We want to know at which biaxial strain in the (0001) plane the in-plane stress of Ti2AlN (P6_3/mmc) comes to 7.43 GPa, give or take 0.80 GPa. The calculations were done with WC in Quantum ESPRESSO. I should say that runs are possible at -2.4, -1.2, +1.2 and +2.4 % and at nothing in between.

Starting at -2.4 %, the result was -9.15 GPa.

The value so far is too low. Since more stretching needs more tensile stress, the next setting belongs on the side that corrects this, so I tried -1.2 %, which gives -4.26 GPa.

Drawing a straight line through the last two results puts the target at roughly +1.7 %. The closest setting I could use was +1.2 %, and it gave 3.91 GPa.

Going by a straight line through the last two points, the target should be reached near +2.2 %. The nearest available setting, +2.4 %, gave 7.55 GPa.

That meets the target within the tolerance, so there was no need to go further. In all, the search used four runs.